Calculations with r2SCAN (GPAW) were run on one candidate after the other to find which of 8 crystals that contain lutetium has a mean nearest-neighbour distance of 2.2153 Å, with a tolerance of 0.0500 Å. Below, the candidates are listed together with their mean atomic mass, which is known beforehand.

| candidate | mean atomic mass (u) |
|---|---|
| LuF3 (P-3m1) | 58.0 |
| LuInAu2 (Heusler) | 170.9 |
| LuYSi2O7 (C2) | 39.3 |
| LuScAl2O6 (Fm-3m) | 37.0 |
| LuBi (rock salt) | 192.0 |
| LuMg (CsCl type) | 99.6 |
| LuAu (CsCl type) | 186.0 |
| Lu2MgC2 (P-3m1) | 79.7 |

In earlier results for crystals that contain lutetium, a higher mean atomic mass usually came with a larger mean nearest-neighbour distance. Candidates were selected with this in mind.

1. To begin, LuBi is taken, giving a mean nearest-neighbour distance of 3.1019 Å.
2. Too high. A crystal with a lower mean atomic mass is chosen, Lu2MgC2 (79.7 u), and gives 2.4423 Å.
3. From a straight line through the two most recent results, the target corresponds to a mean atomic mass of roughly 41.1 u. The nearest remaining candidate, LuYSi2O7 (39.3 u), gives 1.7422 Å.
4. Joining the last two results by a straight line gives an estimated mean atomic mass of about 66.6 u, and LuF3, with 58.0 u, is the closest candidate left. Its result is 2.2110 Å.

This matches 2.2153 Å within the tolerance, and the search ends with this crystal.